Using GPAW 26.7.0 with PBE, we search for the pressure at which the mean nearest-neighbour distance of GeSb2Te4 (I-4m2) equals 2.9673 Å within 0.0030 Å. The runs are restricted to 0, 0.5, 1 and 2 GPa, and no other settings can be used.

The first calculation is made at 0 GPa and gives 3.0210 Å. Our value is too high. It is known that pressure usually brings the atoms closer together, so the search continues with 0.5 GPa. This gives 3.0069 Å. A linear estimate from the last two runs puts the target at about 1.90 GPa. The nearest setting we can use is 2 GPa, giving 2.9693 Å. The target of 2.9673 Å is met within the tolerance, and the search ends here.